There are 9 crystals that contain iron to choose from. The aim is a longitudinal speed of sound of 4.578 km/s, within 0.100 km/s. Candidates are calculated one after the other with PET-OMat-S in UPET.

We already have the mean nearest-neighbour distance of each candidate from earlier calculations. The values are as follows.

```
candidate    structure  mean nearest-neighbour distance (Å)
Fe2CoNi5          Pmmm                               2.4765
GdMgFe4          F-43m                               2.6522
FeCoB2            Amm2                               1.9685
Fe2CoAu           Pmmm                               2.4827
Fe2Co4Ni          C2/m                               2.4650
MnFe2Co7          P3m1                               2.4588
Al5Fe2Ni3         C2/m                               2.4584
FeNiO2           Fd-3m                               2.1406
Fe3CoNi5Pt3       Pmm2                               2.5877
```

Among crystals that contain iron, a larger mean nearest-neighbour distance mostly goes with a lower longitudinal speed of sound. Earlier results show this. We use it to choose the next candidate. The search begins with Fe2Co4Ni, which gives 5.357 km/s. The value lies above the target. So the next candidate should have a larger mean nearest-neighbour distance. We take Fe3CoNi5Pt3, whose mean nearest-neighbour distance is 2.5877 Å. The result is 4.671 km/s. This value is close enough to 4.578 km/s. The search is complete after two runs.